For Ge2SeS (P2_1/m), we search for the number of layers that yields an electron affinity of 3.50 eV, allowing a deviation of 0.02 eV. Each trial is a calculation with rev-vdW-DF2 in VASP. A run is possible at each of 1, 2, 3 and 4 layers, and these are the only settings we can use.

The search opens with a run at 3 layers, and the result is 3.79 eV.
The value so far lies above the target. Since one run cannot show the direction to go, we try 1 layer next and obtain 3.50 eV.
At 1 layer we obtain 3.50 eV, close enough to 3.50 eV, so the search is complete after two runs.